**Picking one of the crystals of space group R-3c by its band gap**

Using HSE06 in VASP, I went through 8 crystals of space group R-3c one at a time to find one with a band gap of 6.0 eV, allowing 0.1 eV. I used structures that had been relaxed beforehand with PBE.

Each candidate's mean atomic mass was known in advance and is given here.

```
candidate,mean atomic mass (u)
Ga2O3,37.5
In2O3,55.5
Al2O3,20.4
Sc2O3,27.6
AlBiO3,56.8
LiMnF3,23.8
GaBiO3,65.3
Y2O3,45.2
```

In earlier results for crystals of space group R-3c, the band gap was mostly smaller when the mean atomic mass was higher, which I used to pick the next candidate. I started with In2O3, which gave 2.4 eV. That was too low, so I took a crystal with a lower mean atomic mass next: Al2O3, with a mean atomic mass of 20.4 u. It gave 7.7 eV. A linear estimate from the previous two results put the target at a mean atomic mass near 31.7 u. Next was Sc2O3, whose mean atomic mass of 27.6 u was the closest left, and it came out at 6.0 eV. That was within the tolerance of the target, so this crystal was the one I was looking for.